I ask at which biaxial strain in the (0001) plane the density of NiAs2O6 (P-31m) reaches 5.410 g/cm³, within 0.010 g/cm³, and answer it with PBE calculations in GPAW. Calculations can be done at -1, 0, +1 and +2 % and at no other settings.

Beginning with 0 %, I get 5.524 g/cm³. With the value too high at this point, I use the fact that stretching a crystal usually lowers its density. Accordingly I run +1 % next, which gives 5.450 g/cm³.

From the last two runs, a straight line points to about +1.5 %. At +2 %, the nearest available setting, the result is 5.378 g/cm³. The target of 5.410 g/cm³ lies between the results for +1 % and +2 %, which are neighbouring settings, but neither result is within the tolerance. The closest is +2 %, with 5.378 g/cm³. A straight line between the two results reaches the target at about +1.6 %.